Finding the share of S replaced by Se that gives Li2MgSnS4 (Pc) the desired formation energy

At which share of S replaced by Se does the formation energy of Li2MgSnS4 (Pc) come to −1.016 eV/atom, within 0.007 eV/atom? The question was answered with SevenNet-0 calculations carried out in SevenNet. Runs are available at 0, 12.5, 50, 75 and 100 % and at no other settings, which means the setting in question can only be one of these.

Starting at 50 %, the calculation gives −1.004 eV/atom. Being too high, this value calls for a second run to settle the direction, made at 0 % and giving −1.050 eV/atom. Because the target lies between the values found at 0 % and 50 %, the next setting is 12.5 %, where the result is −1.038 eV/atom. The search ended without a setting inside the tolerance. Between the neighbouring settings 12.5 % and 50 %, the results bracket −1.016 eV/atom, yet both miss it by too much. The closest is 50 % with −1.004 eV/atom, while linear interpolation places the target near 37 %.